The exercise asked which of 11 films with (001) faces had a surface energy of 2.08 J/m², within 0.06 J/m². The surface energy was calculated with rigid-ion Morse in LAMMPS, one candidate at a time. From earlier calculations, the mean nearest-neighbour distance was available for all candidates, as shown here.

| candidate | crystal structure | film | mean nearest-neighbour distance (Å) |
|---|---|---|---|
| GeO2(001) | Pbcn | 4.8 Å | 1.724 |
| Sc2SnO5(001) | Cmcm | 5.2 Å | 1.988 |
| Mg4ZnO5(001) | Immm | 14.9 Å | 2.078 |
| SrZnO2(001) | Pnma | 5.6 Å | 2.029 |
| SrCoGe2O6(001) | C2/c | 7.9 Å | 1.812 |
| CoO(001) | rock salt | 4.2 Å | 2.122 |
| SrO(001) | rock salt | 15.6 Å | 2.573 |
| GeSnO4(001) | P2_1/c | 5.1 Å | 1.841 |
| Ba2ZrO4(001) | I4/mmm | 20.2 Å | 2.289 |
| Al2Ge2O7(001) | C2/c | 4.6 Å | 1.648 |
| ScAlO3(001) | C2/m | 19.2 Å | 1.885 |

Among films with (001) faces, earlier results showed that the surface energy was mostly lower where the mean nearest-neighbour distance was larger. The search followed this trend.

The first candidate was ScAlO3(001), whose surface energy came out as 1.34 J/m². Since the value was below the target, the search moved to a smaller mean nearest-neighbour distance with Al2Ge2O7(001), at 1.648 Å, which gave 2.07 J/m². This crystal met the target within the tolerance, and the search ended after two runs.